### Searching crystals that contain caesium for a target band gap

Which of 11 crystals that contain caesium has a band gap of 3.0 eV, within 0.1 eV? We answer this by calculating one candidate at a time with LDA in ABINIT. Structural relaxation was done beforehand, with PBE. Before the search, the mean atomic mass of each candidate is available. The values are these:

```
candidate   structure  mean atomic mass (u)
CsNaI2          P-3m1                102.42
CsKI2           P-3m1                106.45
Cs2PtI6         Fm-3m                135.81
CsPbBr2Cl      P4/mmm                107.07
Cs2HfI6         Fm-3m                133.97
CsPbF3           Amm2                 79.42
CsRbScInF6      F-43m                 49.21
CsRbCl2O6         R3m                 38.53
Cs2TeI6         Fm-3m                128.31
CsPbF3         I4/mcm                 79.42
CsLiI2          P-3m1                 98.41
```

Previous results for crystals that contain caesium suggest a rule we can use here: a higher mean atomic mass mostly comes with a smaller band gap. We pick candidates accordingly.

The first calculation, for CsRbScInF6, gives 4.0 eV.

Too high. The next candidate should have a higher mean atomic mass, so we take CsPbF3 (I4/mcm), whose mean atomic mass is 79.42 u. Result: 3.0 eV.

The search is complete: this is the crystal we were after, found after two runs.